Screening crystals of space group P31m that contain phosphorus for a target lattice parameter a

Candidates: 8 crystals of space group P31m that contain phosphorus. Target lattice parameter a 7.3627 Å ± 0.0500 Å. One calculation per candidate, r2SCAN+D3(BJ), the unnamed code.

Table of candidates with mean atomic mass, known in advance:

| candidate | mean atomic mass (u) |
|---|---|
| B6Sb5P | 58.72 |
| Al3In3SbAs3P2 | 69.49 |
| Zn6P3BrCl2 | 53.00 |
| In6SbAs2P3 | 87.79 |
| Al3Ga2InP6 | 43.42 |
| AlGa2In3P6 | 58.06 |
| B6SbP5 | 28.46 |
| In6Sb2As3P | 99.02 |

Among crystals of space group P31m that contain phosphorus, those with a higher mean atomic mass have mostly had a larger lattice parameter a in earlier results, so the search uses mean atomic mass as a guide. Start with AlGa2In3P6: 6.9031 Å. This is too low, so the next candidate has a higher mean atomic mass: Al3In3SbAs3P2, with 69.49 u. It gives 7.1616 Å. To bring the result up, In6SbAs2P3 is calculated next, with a higher mean atomic mass of 87.79 u. It gives 7.3887 Å. This crystal fits. No further candidates checked.